## Data on crystals of space group Amm2: selection by minimum direct gap

Which of 13 crystals of space group Amm2 has a minimum direct gap of 2.378 eV, within 0.080 eV? The minimum direct gap is calculated for one candidate at a time, with PBEsol in Quantum ESPRESSO. For each candidate, the formation energy had already been calculated. These values are collected in the table below.

| candidate | formation energy (eV/atom) |
|---|---|
| CsBC7 | -0.1341 |
| Zr3TiO8 | -3.3724 |
| SrHf2PbS6 | -1.4769 |
| ZnSiO3 | -2.2295 |
| NbInPb2O6 | -1.8174 |
| NbGaPb2O6 | -1.9139 |
| SrZr2SnO6 | -2.9301 |
| NbTlPb2O6 | -1.5588 |
| K5PS4Cl2 | -1.3054 |
| MgZnH3F | -0.7448 |
| KScSn2O6 | -1.9921 |
| MgSiAs2O8 | -1.7061 |
| ZrHfSn2Pb4O12 | -2.0270 |

For crystals of space group Amm2, earlier results indicate that the minimum direct gap mostly falls as the formation energy rises. Candidates were therefore chosen on this basis. The calculation for the first candidate, SrZr2SnO6, yields 3.366 eV. Since the value is too high, a candidate with a higher formation energy is chosen. NbGaPb2O6 (-1.9139 eV/atom) gives 2.025 eV. The straight line through the two latest results indicates a formation energy of about -2.1814 eV/atom. Among those left, ZnSiO3, at -2.2295 eV/atom, is nearest. It yields 2.910 eV. A straight line through the last two results puts the target at a formation energy of about -2.0398 eV/atom. Of the remaining candidates, ZrHfSn2Pb4O12 comes closest (-2.0270 eV/atom), and it gives 2.429 eV. The target 2.378 eV is thereby met, so this crystal was taken as the one looked for.